The question is at which share of Si replaced by Ge the volume per atom of Si (diamond) reaches 21.6 Å³, within 0.1 Å³. We answer it with Tersoff calculations in LAMMPS. Any run has to use one of 0, 12.5, 62.5, 87.5 and 100 %. Settings in between are not available.

The first run, at 100 %, gives 22.6 Å³.

The first run used an end of the available range and gave a value above the target. Only settings on one side remain, so 87.5 % is run next. It gives 22.3 Å³.

Drawing a line through the last two points puts the target near 58 %. We take 62.5 %, the closest option, and get 21.6 Å³.

The result matches 21.6 Å³ within the tolerance, which ends the search after three runs.

Laid out in one table, in the order they were done, the runs look like this:

| share replaced (%) | volume per atom (Å³) |
|---|---|
| 100 | 22.6 |
| 87.5 | 22.3 |
| 62.5 | 21.6 |